The task is to find, among 9 crystals with the cubic perovskite structure, a crystal with a formation energy of -1.281 eV/atom, give or take 0.070 eV/atom. We compute the candidates one by one with PW91 in SIESTA. Earlier calculations provide the following values of mean nearest-neighbour distance for the candidates.

```
candidate  mean nearest-neighbour distance (Å)
CsHgCl3                                 2.9143
CsPbCl3                                 3.0989
CsHgBr3                                 3.0791
BaTiO3                                  2.1761
CsCaBr3                                 3.1217
KTaO3                                   2.1752
LaScO3                                  2.2012
CsGeCl3                                 2.8920
CsCdBr3                                 3.0473
```

Earlier results for crystals with the cubic perovskite structure show that a larger mean nearest-neighbour distance mostly goes with a higher formation energy. This guides the choice.

For CsHgCl3, the first candidate, the formation energy is -1.474 eV/atom. This is too low, so we pick a crystal with a larger mean nearest-neighbour distance: CsHgBr3, at 3.0791 Å. It gives -1.293 eV/atom. The result meets the target of -1.281 eV/atom, so this is our crystal.